# Which of the crystals that contain yttrium has the wanted minimum direct gap

Which of 10 crystals that contain yttrium comes to a minimum direct gap of 3.33 eV, give or take 0.10 eV? To find out, LDA calculations in SIESTA are run for one candidate at a time. The following table gives, for each candidate, the formation energy obtained in earlier calculations.

| candidate | structure | formation energy (eV/atom) |
|---|---|---|
| Ca2YTaF12 | C222 | -4.066 |
| YZn3As2P | P-6m2 | -0.196 |
| YSc2InO6 | Cm | -3.415 |
| YAl3O6 | R3 | -3.557 |
| Y3Sc2In3N8 | Cm | -1.562 |
| Y3Sc2Al3N8 | Cm | -2.013 |
| YTaO4 | C2/c | -3.845 |
| Y3Sc2Ga3N8 | Cm | -1.658 |
| Y2Mg3As4 | P-43m | -0.763 |
| Y2AlInN4 | P3m1 | -1.433 |

Among crystals that contain yttrium, a higher formation energy has generally gone together with a smaller minimum direct gap in earlier results, which helps to decide which candidate to try.

First to be calculated is YZn3As2P, which comes out at 0.86 eV. The value is too low, which points to a lower formation energy. The next choice, Y3Sc2Al3N8 at -2.013 eV/atom, yields 1.29 eV. Since the result lies below the target, the next candidate should have a lower formation energy. The crystal YTaO4, with -3.845 eV/atom, gives 4.04 eV. Following a straight line through the last two results, the target should lie at a formation energy of about -3.372 eV/atom. The nearest candidate still available is YSc2InO6, with -3.415 eV/atom, and it gives 3.34 eV. The result lies within the allowed deviation from the target, and this crystal ends the search.